The question is at which share of Br replaced by Cl the density of InBr (Cmcm) reaches 4.49 g/cm³, within 0.04 g/cm³. I answered it with PBE calculations in the unnamed code. My runs are limited to 0, 25, 50, 75 and 100 %, with nothing in between.

My first run was at 0 %, which gives 4.73 g/cm³. With the first run placed at one end of the range of settings and its result too high, all remaining candidates lie on a single side. Among them, 50 % comes next, and it gives 4.36 g/cm³. Fitting a straight line to the last two points puts the target near 32 %, so I ran the closest available setting, 25 %, and got 4.52 g/cm³. That is within the tolerance, so I stopped there.